**Search over biaxial strain in the (0001) plane for a specified minimum direct gap of Mg2Zn3Hg3S8 (P3m1)**

The task is to find the biaxial strain in the (0001) plane at which the minimum direct gap of Mg2Zn3Hg3S8 (P3m1) reaches 0.268 eV, to within 0.006 eV. Calculations with WC in GPAW are used to answer it. All structures were first relaxed at the PBE level. Calculations can only be run at the following settings: -2, -1, 0, +1 and +2 %.

Starting at +2 %, the value obtained is 0.401 eV.

Because the first setting was at the edge of the range and its value was too high, the remaining settings all lie in one direction. 0 % follows and returns 0.362 eV.

The last step went the right way but not far enough, so the next run was at -1 %. It gives 0.324 eV.

On a linear estimate the target lies at roughly -2.5 %, so the next run was at -2 %. It gives 0.272 eV.

The value falls within tolerance, which concludes the search after four runs.